### Volume per atom of Zn2Cd3HgS6 (Cm) as a function of strain along [100] under uniaxial stress: locating a target value

The question addressed here is which strain along [100] under uniaxial stress gives Zn2Cd3HgS6 (Cm) a volume per atom of 24.203 Å³, to within 0.010 Å³. Runs are carried out with PET-OMat-S in UPET 0.3.1. Only the settings -1.2, 0, +1.2 and +2.4 % are available for these runs.

The search begins at +1.2 %, where the value is 24.291 Å³. It is known that stretching a crystal usually gives it more volume. With the present value too high, the search therefore moves to -1.2 %, which returns 24.105 Å³. Fitting a straight line to the last two results puts the target at roughly +0.1 %. The closest setting that can be used is 0 %, and it gives 24.198 Å³. The target is reached to within tolerance, and the search ends.

For reference, the runs are summarised below in the sequence in which they were made.

| strain (%) | volume per atom (Å³) |
|---|---|
| 1.2 | 24.291 |
| -1.2 | 24.105 |
| 0 | 24.198 |